The mean nearest-neighbour distance of WPCl (single layer) as the biaxial strain in its plane is varied

Using rSCAN in GPAW 26.7.0, we searched for the biaxial strain in its plane at which WPCl (single layer) has a mean nearest-neighbour distance of 2.466 Å, within 0.001 Å. Only 0, +1, +2 and +4 % are available as settings for the runs.

At 0 %, the result is 2.462 Å.

The current result is too low. Because stretching a crystal usually moves its atoms apart, the search moved to +1 %, which gave 2.466 Å. The search stops here, since the result matches 2.466 Å within the tolerance.